Calculations with SevenNet-l3i5 in SevenNet 0.13.0 are used to find the pressure that brings the lattice parameter c of In3SbAsN (P3m1) to 20.8180 Å, within 0.0050 Å. Calculations are available only at the following settings: 0, 0.5, 1 and 1.5 GPa.

The run at 0 GPa comes first and gives 20.9200 Å. It is known that pressure usually shortens the lattice parameters. As the value is too high, the search moves to 1 GPa and obtains 20.8483 Å.

Drawing a straight line through the last two results puts the target near 1.42 GPa. At 1.5 GPa, the nearest setting, the value is 20.8173 Å. With this value inside the tolerance, the search is complete after three runs.